This search looks for the biaxial strain in the (001) plane at which the band gap of Ba3Ti2SnO9 (Cmmm) equals 2.320 eV, with a tolerance of 0.004 eV. The calculations are done with PBE in GPAW. Calculations are available only at -3, -2, -1 and 0 %.

The first run, at 0 %, gives 2.244 eV.

A value too low at the extreme setting leaves settings on one side only. Of these, −1 % comes next. Its result is 2.282 eV.

A straight line through the last two runs reaches the target at about −2.0 %. The nearest available setting is −2 %, which gives 2.318 eV.

This meets the tolerance. The search is complete.